Finding a target volume per atom among crystals of space group Cmcm

This search goes through 11 crystals of space group Cmcm until one reaches a volume per atom of 21.382 Å³ within 0.600 Å³. Calculations use WC in SIESTA, one candidate at a time. The table below lists the known mean atomic mass for every candidate.

```
candidate  mean atomic mass (u)
NiB                          35
VSe                          65
LaAu                        168
K2AuP                        77
BaSbClO2                     65
CaSn                         79
SrCuO2                       46
CaCuSeO                      50
VPb3N3                      102
Mg3VN3                       24
Ca3VN3                       30
```

For crystals of space group Cmcm, earlier results link a higher mean atomic mass to a larger volume per atom in most cases. This trend guides which candidate is tried next. The search begins with SrCuO2, whose volume per atom is 14.150 Å³. The result is below the target. We move to a higher mean atomic mass and try VPb3N3 (102 u), which gives 18.334 Å³. Too low. The next candidate, LaAu, has a higher mean atomic mass of 168 u and gives 26.279 Å³. Status: no hit. The results collected so far and the search rule narrow the mean atomic mass of the wanted crystal to between 102 u and 168 u. None of the candidates not yet run lies inside this window. The closest value was 18.334 Å³, for VPb3N3.